This search uses PBEsol in VASP 6.6.1 to find out at which pressure the mean nearest-neighbour distance of CoNi4Si10 (R-3m) comes to 2.289 Å, within 0.002 Å. The available settings are limited to 0, 3, 6 and 9 GPa.

Run one is at 0 GPa and comes out at 2.303 Å. The value so far is too high. Since pressure usually brings the atoms closer together, the next run uses 6 GPa, which gives 2.278 Å. The last two runs, joined by a straight line, suggest about 3.4 GPa. At 3 GPa, the nearest setting on offer, the result is 2.290 Å. That falls within tolerance, which finishes the search in three runs.

All of the runs above appear in the following table, in order of execution.

| pressure (GPa) | mean nearest-neighbour distance (Å) |
|---|---|
| 0 | 2.303 |
| 6 | 2.278 |
| 3 | 2.290 |